You vary the share of B replaced by Ga for AlB2N3 (P3m1) until its mean nearest-neighbour distance comes to 1.7213 Å within 0.0200 Å. The calculations run in the unnamed plane-wave code with PBEsol. For this task, you pick your runs from 0, 12.5, 50, 75 and 100 % and from nothing else.

The first run, at 100 %, gives 1.9180 Å. The first value is too high, and the setting behind it already lies at the edge of the range. The remaining candidates all lie on one side, and 75 % comes next. It yields 1.7819 Å.

Still short of the target, you push on to 50 %. The result is 1.7192 Å. The value is within the tolerance, and the search ends after three runs. Exactly 1.7213 Å corresponds to about 50.8 %, interpolated between the runs.